**Finding a target minimum direct gap among crystals that contain selenium**

We are looking among 14 crystals that contain selenium for one with a minimum direct gap of 1.943 eV, give or take 0.100 eV. Candidates are calculated one by one with PBE0@PBE in GPAW. Before these calculations, the structures were relaxed with a different method, r2SCAN. Each candidate's mean atomic mass is known beforehand and is listed here.

| candidate | mean atomic mass (u) |
|---|---|
| ZnPbSeS (Pmm2) | 95.9 |
| Ge2Sn6Te2Se5S (Pm) | 96.2 |
| Cd2HgSeS2 (Imm2) | 94.8 |
| NaMgAlSe3 (C2/c) | 51.9 |
| Al2Se3 (R3) | 58.2 |
| CaSe (rock salt) | 59.5 |
| HfSiSe4 (I4_1/amd) | 87.1 |
| Bi3AsSe3 (R3m) | 134.1 |
| YSeF (R-3m) | 62.3 |
| K3SeO4F (I4/mcm) | 31.0 |
| Ba2YInSe5 (Cmc2_1) | 97.0 |
| Sn6Pb2Te2Se5S (Pm) | 113.0 |
| Y3BiSe2O4 (Amm2) | 69.8 |
| ZnSe (P3m1) | 72.2 |

The choice is guided by earlier results for crystals that contain selenium, where a higher mean atomic mass usually came with a smaller minimum direct gap.

Starting with CaSe, we get a minimum direct gap of 4.884 eV. Since the value is too high, we try Ba2YInSe5, which has a higher mean atomic mass of 97.0 u. Result: 2.699 eV. The straight line through the two most recent results hits the target at about 110.0 u in mean atomic mass. Nearest remaining is Sn6Pb2Te2Se5S, at 113.0 u, giving 1.895 eV. This crystal fits the requirement, which wraps up the search after three runs.